Formation energy as a selection criterion for crystals that contain potassium

Which of 11 crystals that contain potassium has a formation energy of -2.4322 eV/atom, within 0.0700 eV/atom? The formation energy is calculated for one candidate at a time with MACE-MPA-0 in MACE. For each candidate, the mean nearest-neighbour distance has already been calculated. The values are as follows.

| candidate | mean nearest-neighbour distance (Å) |
|---|---|
| K2FeCoSe4 (C2) | 2.5776 |
| KLaZr2O6 (I-42m) | 2.2225 |
| KLaNbBiO6 (F-43m) | 2.2343 |
| K2HfSb2S6 (P-3) | 2.6570 |
| KLiNb2S6 (R32) | 2.5104 |
| KLaGeO4 (P4/nmm) | 2.1262 |
| CsKNb2O6 (P4/mmm) | 2.2267 |
| K2Na2Br2O (I4/mmm) | 2.5119 |
| K2MgO2 (Immm) | 2.2908 |
| K2Si2O5 (I4_1/a) | 1.8367 |
| KTlPb2I6 (P4/mmm) | 3.4158 |

In earlier results for crystals that contain potassium, those with a larger mean nearest-neighbour distance have mostly shown a higher formation energy. The search makes use of this.

1. For KTlPb2I6, the first candidate, the formation energy comes out at -0.8725 eV/atom.
2. With the result above the target, K2FeCoSe4 follows, having a mean nearest-neighbour distance of 2.5776 Å, which is smaller. Its result is -0.6261 eV/atom.
3. The value for K2FeCoSe4 departs from the target rather than approaching it, so the mean nearest-neighbour distance is only a partial guide. With the result above the target, K2Si2O5 follows, having a mean nearest-neighbour distance of 1.8367 Å, which is smaller. Its result is -2.6784 eV/atom.
4. The result falls short of the target. The next candidate is therefore KLaGeO4, whose mean nearest-neighbour distance is larger at 2.1262 Å, and it yields -2.4651 eV/atom.

This crystal meets the target within the tolerance and is the one sought, found after four runs.